### Finding the share of Ga replaced by Al that gives GaAs (wurtzite) a chosen density

At which share of Ga replaced by Al does the density of GaAs (wurtzite) reach 4.994 g/cm³, within 0.070 g/cm³? Calculations with PBE in GPAW answer this. For this question the available settings are 0, 16.7, 66.7, 83.3 and 100 %. No other values can be computed.

A first run is made at 66.7 %. It gives 4.067 g/cm³.

The value is below the target, and a single run does not show which way to go. A second run at 0 % gives 5.010 g/cm³.

This is close enough to the target to fall within the tolerance, and the search finishes with two runs.

Interpolated between the runs, the setting that gives exactly 4.994 g/cm³ is close to 1.1 %.